I want to find which of 13 crystals of four elements has a density of 11.06 g/cm³, within 0.30 g/cm³. I calculate the density for one candidate at a time with PBEsol in VASP.

I list the known mean atomic mass of every candidate here:

| candidate | structure | mean atomic mass (u) |
|---|---|---|
| Al4CN2O | I-42m | 20.5 |
| Ba3HfAl2O8 | Cm | 55.2 |
| Sr2Sb2S3O2 | C2/m | 60.8 |
| InAg9AuGe | Pm | 112.9 |
| BaSrPb2O6 | Fm-3m | 73.5 |
| Ga2InSb2P | P3m1 | 88.1 |
| Na2Mn2AsP | P4mm | 43.6 |
| ZrSnPb2O6 | Fm-3m | 72.0 |
| CoNi4Cu2Pt | P3m1 | 77.0 |
| Ba2YTaF12 | C222 | 48.3 |
| Ge2SnSeS2 | Imm2 | 67.8 |
| Hf2TiTaSi4 | Pm | 87.3 |
| Ni3Sb2PCl | C2 | 69.4 |

Earlier results for crystals of four elements show that those with a higher mean atomic mass mostly have a higher density. I use this to choose the next candidate. I started with BaSrPb2O6 and got 7.88 g/cm³. To bring the value up I chose InAg9AuGe, whose mean atomic mass of 112.9 u is higher. Its result is 10.98 g/cm³. Good enough: this crystal meets the target, and it took two runs.